**Bulk modulus across crystals of three elements: finding a suitable candidate**

The task is to find which of 15 crystals of three elements has a bulk modulus of 150 GPa, within 7 GPa. The bulk modulus is computed with PET-MAD-S 1.6 in UPET, one candidate at a time. The mean nearest-neighbour distances of the candidates, known from earlier calculations, are as follows:

| candidate | structure | mean nearest-neighbour distance (Å) |
|---|---|---|
| TaRuN2 | P3m1 | 1.975 |
| Sr4H7F | P-43m | 2.518 |
| V2SeS | Imm2 | 2.425 |
| VMoN2 | Pnnm | 2.105 |
| TiAlN2 | R3m | 1.920 |
| Zr4HfN5 | R-3m | 2.280 |
| InPbI3 | Cmcm | 3.264 |
| Hg4Se3S | P-43m | 2.624 |
| Ga2BiN3 | Cm | 1.994 |
| TiAl2W | P4/mmm | 2.773 |
| CaClF | P4/nmm | 2.550 |
| Ge3Sn3N8 | R-3m | 2.037 |
| Al6Cu2Ru | P-3m1 | 2.501 |
| YCdPd | half-Heusler | 2.875 |
| Hf2TiC3 | I4/mmm | 2.225 |

For crystals of three elements, previous results indicate that the bulk modulus mostly falls as the mean nearest-neighbour distance rises: a larger mean nearest-neighbour distance tends to mean a lower bulk modulus. The choice of candidate follows this trend.

Run 1: TiAlN2, giving 195 GPa.

Too high. We move to a crystal with a larger mean nearest-neighbour distance, namely VMoN2 (2.105 Å), which gives 294 GPa.

With VMoN2, the value moved further from the target, which the rule of thumb did not predict. Mean nearest-neighbour distance alone is not enough, so we keep searching. To bring the value down toward the target, we try a larger mean nearest-neighbour distance. TiAl2W, at 2.773 Å, gives 147 GPa.

The calculation for TiAl2W gives 147 GPa, which meets the target. We stop here after three runs.